The refractive index at 193 nm of WSi2 (P6_222) depends on the strain along [0001] under uniaxial stress, and the task is to find the setting at which it equals 2.31 within 0.01. All calculations use PBEsol in GPAW 26.7.0. For this question, the available settings are -1, 0, +1 and +2 %. Runs at any setting in between cannot be made.

Starting at 0 %, the calculation returns 2.33. This is too high, and a single run does not show which way the setting should move, so a second run is made at -1 %. It gives 2.35.

A linear estimate from the last two points puts the target at roughly +1.0 %. The next run is therefore made at +1 %, the nearest available setting, and gives 2.31. This result lies close enough to the target, so no further runs are needed.

The table below lists all of the runs described above, in the order in which they were carried out.

```
strain (%)  refractive index at 193 nm
0                                 2.33
-1                                2.35
1                                 2.31
```